At which shear strain between [010] and [100] does the band gap of AlB2N3 (Cm) come to 2.62 eV? We accept results within 0.01 eV. The calculations use rev-vdW-DF2 in Quantum ESPRESSO 7.5. Only the following settings are possible for the runs: 0, +1.2, +2.4 and +3.6 %.

At 0 %, the first run gives 2.77 eV.

The search started at one end of the range, and the result was too high. That leaves only the settings on one side. I chose +2.4 % for the next run. The result was 2.62 eV. This is within the tolerance, and the search is finished.